**Searching crystals of space group R3 for a given band gap**

Which of these 15 crystals of space group R3 reaches a band gap of 3.5 eV, to within 0.2 eV? Candidates were calculated one by one, LDA in the unnamed plane-wave code. Known volumes per atom from earlier calculations, per candidate:

```
candidate,volume per atom (Å³)
ScAlGa2S6,18.0
Co3NiSi4,10.4
YAl3O6,9.3
NaLiTa2O6,10.9
ScAlGa2O6,9.6
ScGaIn2O6,11.3
YSc3O6,11.8
Sc3GaO6,10.7
Ga2In2N3F3,13.1
AlFe2BiO6,10.2
KLiTaNbO6,11.8
ScAl2GaO6,9.3
Si11C,17.6
Al3GaO6,8.6
NaLiNb2O6,10.9
```

Earlier results for crystals of space group R3 show that those with a larger volume per atom mostly have a smaller band gap. That guides the choice here.

I started with Al3GaO6. Result: 5.1 eV.

Too high, so next a crystal with a larger volume per atom: NaLiTa2O6 (10.9 Å³), which gives 3.5 eV.

That is close enough to 3.5 eV to be within the tolerance, so this crystal is the one sought.